# The entropy at 298 K of BaLiP (P6_3/mmc) as a function of share of Ba replaced by Sr

For BaLiP (P6_3/mmc), we seek the share of Ba replaced by Sr at which the entropy at 298 K comes to 32.0 J/(K·mol of atoms) within 0.2 J/(K·mol of atoms), using PBEsol calculations in VASP. Calculations are available only at 0, 25, 50, 75 and 100 %, so the answer must be chosen from these settings.

The search begins at 50 % with a value of 31.1 J/(K·mol of atoms).

This is too low, and one run does not show which way to go, so a second run follows at 75 %. It gives 30.2 J/(K·mol of atoms).

From a linear estimate based on the last two runs, the target should lie near 25 %. The run at 25 %, the nearest available setting, gives 32.0 J/(K·mol of atoms).

This meets the target of 32.0 J/(K·mol of atoms) within the tolerance, and no further runs are needed.